The goal is a volume per atom of 21.613 Å³, within 0.030 Å³, for BeTe (zinc blende), and the setting we vary is the biaxial strain in the (001) plane. All runs use GFN1-xTB in tblite 0.8.0. The calculations can only be carried out at 0, +0.75, +1.5 and +2.25 %, so the answer has to come from among these settings.

At 0 %, the first calculation yields 21.418 Å³.

Our current value is too low. Physics points the way here: stretching a crystal usually gives it more volume. Following that, we moved to +0.75 % and obtained 21.600 Å³. With that, the result sits within the tolerance of the target, and the search closes after two runs.